Out of 10 crystals that contain hafnium, one is sought whose formation energy equals -3.2892 eV/atom within 0.0600 eV/atom. The formation energy is computed candidate by candidate with LDA in Quantum ESPRESSO. Earlier calculations give the volume per atom of each candidate. The values are listed below.

| candidate | volume per atom (Å³) |
|---|---|
| HfN (WC type) | 11.4 |
| HfTiNbO6 (P3m1) | 9.8 |
| Hf4W3 (Imm2) | 18.1 |
| HfCoSi (half-Heusler) | 15.2 |
| HfSi4GeN8 (Pm) | 11.5 |
| HfSi2 (Fddd) | 15.4 |
| Zr2HfTiN4 (Pmm2) | 10.9 |
| HfN (zinc blende) | 13.9 |
| HfMoN2 (P-3m1) | 10.5 |
| HfSi (Cmcm) | 16.3 |

Among crystals that contain hafnium, the volume per atom and the formation energy mostly rise together, according to earlier results. The search uses this relation.

Hf4W3 is calculated first. The result is 0.2915 eV/atom. The result is above the target. Moving to a smaller volume per atom leads to HfMoN2, whose volume per atom is 10.5 Å³. The calculation gives -1.2780 eV/atom. Too high a value calls for a smaller volume per atom. The candidate HfTiNbO6, with 9.8 Å³, is calculated next and gives -3.3007 eV/atom. This crystal is therefore the one sought, and the search ends.